Minimum direct gap of GeTe (R3m) tuned by biaxial strain in the (11-20) plane

Task: find the biaxial strain in the (11-20) plane at which the minimum direct gap of GeTe (R3m) reached 0.54 eV, within 0.01 eV. Calculations were run with HSE03 in VASP 6.6.1. Geometry: relaxed with PBEsol prior to the calculations recorded here. Settings available for the runs: -1.6, -0.8, 0, +0.8 and +1.6 %. Nothing in between could be run.

Run 1 was made at 0 % and gave 0.69 eV. Too high. With only one point the direction was not known, so a second run followed at -0.8 %, giving 0.62 eV. From a straight line through the last two points, the target lay at about -1.71 %. At -1.6 %, the nearest available setting, the result was 0.54 eV. The result lay within the tolerance, so the search stopped there.